The biaxial strain in the (100) plane at which the mean nearest-neighbour distance of PdSn4 (Ccce) attains 2.8339 Å, within 0.0010 Å, was located by means of PBE calculations in SIESTA 5.4.2. Runs are available at -2.25, -1.5, -0.75 and 0 % and at no other settings.

The first run was performed at 0 % and gave 2.8424 Å. The value obtained so far was too high. Since stretching a crystal usually moves its atoms apart, the next run used −0.75 %, which gave 2.8334 Å.

The result is within the tolerance, and no further runs were needed. In total the search took two runs. Interpolating between the runs, exactly 2.8339 Å would be reached at about −0.708 %.